The aim is to find the biaxial strain in the (0001) plane at which Zn2CdHgS4 (P3m1) has a mean nearest-neighbour distance of 2.443 Å, to within 0.001 Å. Runs are made with PBE in GPAW. Only the following settings can be run: -2, -1, 0, +1 and +2 %.

Run 1 is at -1 %. It gives 2.426 Å. So far the result is too low. From physics we know that stretching a crystal usually moves its atoms apart. Following that, the next run is at +1 %, which gives 2.438 Å. A linear estimate through the two latest runs points to about +1.8 %. Taking the nearest setting, +2 %, we obtain 2.443 Å. With this, the target 2.443 Å is met within the tolerance. The search is complete.